We look for the pressure that brings the Fermi velocity of P (Pm-3m) to 17.00 ×10⁵ m/s, allowing a tolerance of 0.02 ×10⁵ m/s. The calculations use r2SCAN+D3(BJ) in GPAW. Since calculations could be done at 0, 2.5, 5 and 10 GPa only, the question must be answered among these values.

We begin at 5 GPa and obtain 16.82 ×10⁵ m/s. Too low so far. Since one run alone does not show which way to go, a second one follows at 2.5 GPa, yielding 16.69 ×10⁵ m/s. Fitting a straight line to the last two runs puts the target at about 8.5 GPa. We take 10 GPa, as close as we can get, and find 16.99 ×10⁵ m/s. We have thus reached 17.00 ×10⁵ m/s within the tolerance, and the search finishes here.